Search over pressure for a target minimum direct gap in GaBSbP (P3m1)

We looked for the pressure at which GaBSbP (P3m1) has a minimum direct gap of 0.982 eV, to within 0.009 eV, using WC in FLEUR. The crystal structures had been relaxed with PBEsol before these calculations. Only the settings 0, 1.5, 3 and 6 GPa were available for the runs.

Starting at 0 GPa, we obtained 0.808 eV.

After the first run at the end of the range gave too low a value, the only settings left were on one side of it. We ran 1.5 GPa next. The result was 0.856 eV.

Following a straight line through the last two points, the target should be reached near 5.4 GPa. We used 6 GPa, the nearest available setting, and obtained 0.987 eV.

The value was within the tolerance, so we stopped after three runs.

The runs described above are collected in the following table, in the order they were made.

```
pressure (GPa)  minimum direct gap (eV)
0                                 0.808
1.5                               0.856
6                                 0.987
```